## Finding a wanted effective electron mass among crystals of four elements

My question here is which of 12 crystals of four elements reaches an effective electron mass of 0.47 mₑ, with a tolerance of 0.04 mₑ. I answered it by calculating candidates one after another with PBE in CP2K 2026.2. The table below gives the band gap for each candidate, as obtained in earlier calculations.

```
candidate           band gap (eV)
SrHfAl2O6 (Imm2)             4.10
LiZn3SbO6 (R-3c)             1.15
Ba3Sn2B6O16 (P-1)            2.75
Mg4ZrGeO8 (C2/m)             2.56
K6NbAsSe8 (R3)               1.20
SrTi2SnO6 (P4/mmm)           1.56
Al3In2Sb2P3 (Cm)             0.78
CaSc2SnO6 (R3)               3.40
BaCaZr2O6 (P4/mmm)           3.18
BaSrSO (R3m)                 2.37
SrZrAl2O6 (R32)              3.53
Cs2KAsI6 (Fm-3m)             1.90
```

My choice is guided by earlier results for crystals of four elements, in which those with a larger band gap mostly also show a larger effective electron mass. I began with CaSc2SnO6, for which the effective electron mass comes out as 0.60 mₑ. Since the value exceeds the target, the next candidate should have a smaller band gap. I chose BaCaZr2O6 (3.18 eV) and obtained 0.49 mₑ. This is the crystal I was looking for, so the search ends here, after two runs.